Which of 14 crystals of three elements has an effective electron mass of 1.0 mₑ, to within 0.1 mₑ? Each candidate is calculated in turn with PBE in GPAW. The band gap of each candidate, known from earlier calculations, is listed below.

```
candidate           band gap (eV)
CrInO3 (Pna2_1)              0.49
Al2TeO6 (P4_2/mnm)           1.98
YTaO4 (I4_1md)               3.33
Ge2SnS3 (Cm)                 0.88
AlAsO3 (R3m)                 3.79
CaIn2Se4 (I-42m)             1.05
NbAlO4 (I4_1/a)              2.93
CaMgS2 (P4/mmm)              2.14
Si2GeN4 (R3m)                2.51
Cs6I4O (R-3c)                1.89
Hf2SiN4 (I-42d)              1.58
ZnSiS3 (R3c)                 0.36
ZnCd3Te4 (P3m1)              0.62
CaY2Se4 (spinel)             2.17
```

The choice is guided by earlier results for crystals of three elements: in these, the effective electron mass is mostly larger where the band gap is larger.

1. First, CrInO3 is calculated: 0.3 mₑ.
2. Too low, so CaY2Se4 is chosen next for its larger band gap of 2.17 eV. Its result is 0.5 mₑ.
3. The value is below the target. The next candidate has a larger band gap: YTaO4, at 3.33 eV, which gives 1.0 mₑ.

This is the crystal being sought, so the search ends here.